## Locating the pressure at which Sb (Pm-3m) attains a required mean nearest-neighbour distance

Using VASP 6.6.1 with r2SCAN, we determined which pressure brings the mean nearest-neighbour distance of Sb (Pm-3m) to 2.98 Å, allowing a deviation of 0.01 Å. Runs are available at 0, 2, 4, 6 and 8 GPa and at no other settings.

At 0 GPa, the calculated value is 3.09 Å.

The current value is too high. As pressure usually brings the atoms closer together, the appropriate next setting is 4 GPa, and this yields 3.03 Å.

The last two values, joined by a straight line, point to about 7.3 GPa. Since 8 GPa is the closest available setting, it was used next and gives 2.98 Å.

As this falls within the tolerance, the search stops, having taken three runs in total.